The aim was to find which of 12 crystals of two elements had a density of 12.4 g/cm³, within 0.5 g/cm³. The density was calculated with SevenNet-l3i5 in SevenNet 0.13.0 for one candidate at a time. The table below gives the known mean atomic mass of each candidate.

| candidate | structure | mean atomic mass (u) |
|---|---|---|
| YAl | CsCl type | 57.9 |
| Co3Cu5 | P2/m | 61.8 |
| OsSe2 | Pnnm | 116.1 |
| Cu12W | Im-3 | 72.8 |
| Pt2Si | Pnma | 139.4 |
| AlAs | wurtzite | 51.0 |
| Cr2B | I4/mcm | 38.3 |
| Al2O3 | Ia-3 | 20.4 |
| ZnNi | P4/mmm | 62.0 |
| InN | WC type | 64.4 |
| NiPt4 | I4/m | 167.8 |
| WP | I4_1md | 107.4 |

In earlier results for crystals of two elements, crystals whose mean atomic mass was higher mostly also had a higher density. Candidates were chosen with this in mind.

The search began with ZnNi, which gave a density of 8.5 g/cm³. As the value fell short of the target, the next candidate was WP, whose mean atomic mass was higher at 107.4 u. The result was 12.4 g/cm³. The crystal was therefore the one sought, and the search concluded.